### Search over biaxial strain in the (001) plane for a target mean nearest-neighbour distance in LiCrS2 (C2/m)

Using VASP 6.6.1 with PBEsol, we look for the biaxial strain in the (001) plane at which the mean nearest-neighbour distance of LiCrS2 (C2/m) comes to 2.410 Å, to within 0.001 Å. Sampling is restricted to -1.6, -0.8, 0, +0.8 and +1.6 %, with nothing in between.

A first calculation at 0 % returns 2.418 Å.

So far the result is too high. Because stretching a crystal usually moves its atoms apart, the search turns to -0.8 %. The run there gives 2.411 Å.

This falls within the tolerance, so the search for 2.410 Å ends with two runs.